Finding the share of K replaced by Cs that gives KI (rock salt) a target lattice parameter a

We look for the share of K replaced by Cs that brings the lattice parameter a of KI (rock salt) to 7.222 Å, with a tolerance of 0.030 Å. Each run uses PET-OMAD-S in UPET. You can run the calculation only at 0, 25, 50, 75 and 100 %.

You start at 50 % and obtain 7.383 Å. The value is above the target. A single run gives no direction, so you try 100 % next and get 7.631 Å. The last two runs, joined by a straight line, suggest about 18 %. The closest available choice is 25 %, and it yields 7.218 Å. At 25 % the result, 7.218 Å, lies within the tolerance. This takes three runs in total.